Using r2SCAN in VASP, I search for the pressure at which the mean nearest-neighbour distance of Ta4NbVN6 (P-6) equals 2.064 Å, within 0.001 Å. I can only run the calculation at the following settings: 0, 2.5, 5 and 7.5 GPa.

My first run is at 0 GPa. The result is 2.068 Å. My result is too high at this point. Since pressure usually brings the atoms closer together, the next setting should be 2.5 GPa. It gives 2.064 Å. That is close enough to the target of 2.064 Å, and I stop after two runs.